The task: among 12 crystals that contain tungsten, find a crystal with a formation energy of -2.16 eV/atom, within 0.04 eV/atom. VASP with rVV10 calculates one candidate after another.

The following table collects the mean nearest-neighbour distance of the candidates, as earlier calculations give it.

| candidate | structure | mean nearest-neighbour distance (Å) |
|---|---|---|
| NbWTeSe3 | P3m1 | 2.64 |
| Nb2WMoSe6S2 | Pm | 2.54 |
| NbWS4 | P-6m2 | 2.47 |
| W3MoS8 | P-6m2 | 2.44 |
| WTeSe | P-3m1 | 2.65 |
| WSnS4 | P3m1 | 2.53 |
| WMoTe4 | Pm | 2.79 |
| W4Te5Se3 | Cm | 2.66 |
| WMoO6 | Pm | 1.80 |
| WSnSe2S2 | P-3m1 | 2.60 |
| NbWTe4 | P-6m2 | 2.81 |
| W2Te3Se | P3m1 | 2.71 |

To choose among the candidates, the search uses what earlier results show for crystals that contain tungsten, namely that a larger mean nearest-neighbour distance mostly comes with a higher formation energy.

Starting with WSnS4, we find a formation energy of -0.46 eV/atom. Since the value is too high, we choose WMoO6, with a smaller mean nearest-neighbour distance of 1.80 Å. The calculation gives -2.18 eV/atom. That matches the target of -2.16 eV/atom, and the search stops after two runs.